This workflow searches 11 crystals that contain indium for one whose effective electron mass equals 0.26 mₑ to within 0.02 mₑ, calculating candidates one after another with PBE in SIESTA 5.4.2. As a starting point, the workflow draws on earlier calculations of the band gap, listed here for every candidate.

<table>
<tr><th>candidate</th><th>band gap (eV)</th></tr>
<tr><td>InCdS2Br (C2/m)</td><td>1.40</td></tr>
<tr><td>Al2GaIn4P7 (R3m)</td><td>0.76</td></tr>
<tr><td>GaInN2 (Pmc2_1)</td><td>0.43</td></tr>
<tr><td>InF3 (R-3c)</td><td>3.76</td></tr>
<tr><td>ScAlGa6In4N12 (Cm)</td><td>0.71</td></tr>
<tr><td>Al3Ga2In2As7 (I-4m2)</td><td>0.50</td></tr>
<tr><td>BaSrIn2O5 (Cm)</td><td>0.98</td></tr>
<tr><td>ScInF6 (P-3m1)</td><td>3.35</td></tr>
<tr><td>ZnAlInO4 (R3m)</td><td>1.83</td></tr>
<tr><td>Al2GaIn2P5 (C2)</td><td>1.69</td></tr>
<tr><td>Al5InAs3P3 (Cm)</td><td>1.24</td></tr>
</table>

Among crystals that contain indium, earlier results show that those with a larger band gap mostly have a larger effective electron mass. This guides the choice of the next candidate.

Beginning with ScInF6, the workflow obtains an effective electron mass of 0.63 mₑ. This is too high, so the next candidate should have a smaller band gap. The choice is InCdS2Br, whose band gap is 1.40 eV, and it gives 0.49 mₑ. With the last result too high, GaInN2 is chosen next for its smaller band gap of 0.43 eV. Its calculation gives 0.06 mₑ. Drawing a straight line through the two most recent results places the target near a band gap of 0.88 eV. The nearest remaining crystal is BaSrIn2O5, at 0.98 eV, which yields 0.26 mₑ. With this value the crystal meets the requirement, and no further candidates need to be calculated.